Biaxial strain in the (0001) plane and the minimum direct gap of Al2O3 (R-3c)

At which biaxial strain in the (0001) plane does the minimum direct gap of Al2O3 (R-3c) reach 6.095 eV, within 0.040 eV? Calculations with PBE in Quantum ESPRESSO answer this. We can compute results at -3.6, -2.4, -1.2 and 0 %, and at no other setting.

First, a run at 0 %. It gives 5.793 eV. The search started from an extreme setting. That run gave a value that was too low. All remaining settings therefore lie on one side. The next choice was -2.4 %, which gave 6.208 eV. A linear estimate from the last two runs points to about -1.7 %. We run the closest setting, -1.2 %, and get 6.024 eV. The search stops here with no match. The results for -2.4 % and -1.2 % enclose the target of 6.095 eV, but neither is close enough. Of the two, -1.2 % is closer, with 6.024 eV. A linear estimate puts the target at about -1.7 %.